Tuning the band gap of Zn2GeSnO6 (R3) by pressure

Target: a band gap of 2.040 eV for Zn2GeSnO6 (R3), to within 0.030 eV. Variable: pressure. Calculations: PW91, VASP. Lattice parameters and atomic positions come from an earlier relaxation with PBE. Calculations are available only at 0, 4, 8, 12 and 16 GPa.

The search begins at 16 GPa with a result of 2.156 eV.

The value from the first run, taken at the outermost setting, was too high. This left one side of the range open, and 8 GPa was tried next, with the result 1.927 eV.

The straight line through the previous two results meets the target at roughly 11.9 GPa, so the next run is at 12 GPa, the closest setting available. It gives 2.049 eV.

The deviation from the target 2.040 eV is within the tolerance, so the search stops here.